Among 12 crystals of space group P-3m1, we look for one with an effective hole mass of 0.405 mₑ, to within 0.060 mₑ. Each candidate is calculated in turn with PBEsol, using VASP. For each candidate the minimum direct gap is known from earlier calculations, and the values are as follows.

| candidate | minimum direct gap (eV) |
|---|---|
| MgPb2S3 | 0.709 |
| Y3Sc2InN6 | 1.017 |
| RbAu3Se2 | 1.560 |
| CsAu3Se2 | 1.847 |
| CaCd2P2 | 0.889 |
| Zr2HfO6 | 3.691 |
| LaScO3 | 2.913 |
| SrAg2S2 | 0.723 |
| LaScAl2O6 | 3.890 |
| NaIrS2 | 1.185 |
| CaBe2As2 | 1.321 |
| SrMg2Sb2 | 1.518 |

Among crystals of space group P-3m1, a larger minimum direct gap has mostly gone with a larger effective hole mass in earlier results. We use this to decide which candidate to try.

The first candidate is CaBe2As2, and its effective hole mass comes out as 0.214 mₑ.

The value falls short, so we go to RbAu3Se2, whose minimum direct gap of 1.560 eV is larger. We obtain 0.359 mₑ.

At 0.359 mₑ, RbAu3Se2 lies within the tolerance, so the search ends after two runs.